The aim was a mean nearest-neighbour distance of 2.743 Å for Zr2Si (I4/mcm), within 0.001 Å, by adjusting the thickness of a film with (101) faces. All runs were PET-MAD-S 1.6 calculations in UPET. Bear in mind that the only settings available for runs are 4.1, 6.2, 8.2 and 10.3 Å.

At 4.1 Å, the starting point, the result was 2.675 Å. The opening run took the setting at one limit of the range and fell short. Every remaining candidate therefore lay on one side, and 6.2 Å came next, giving 2.730 Å.

Still short of the target, though heading the right way, so I pushed on to 8.2 Å and got 2.743 Å. That falls within the tolerance, so no further runs were needed.